ScZnInO4 (R3m): volume per atom against biaxial strain in the (0001) plane

The goal is a volume per atom of 12.99 Å³ for ScZnInO4 (R3m), within 0.02 Å³. The setting varied is the biaxial strain in the (0001) plane. Calculations use PBEsol in VASP 6.6.1. Runs are possible only at the following settings: 0, +1, +2 and +3 %.

A first calculation is made at +1 %. It returns 12.74 Å³. The value so far is too low. Since stretching a crystal usually gives it more volume, the next setting is taken from the side this points to. That setting is +2 %. It gives 12.88 Å³. The linear estimate through the two latest points is +2.8 %. Rounded to an available setting, this is +3 %. The calculation there gives 13.00 Å³. This meets the tolerance. The workflow ends the search.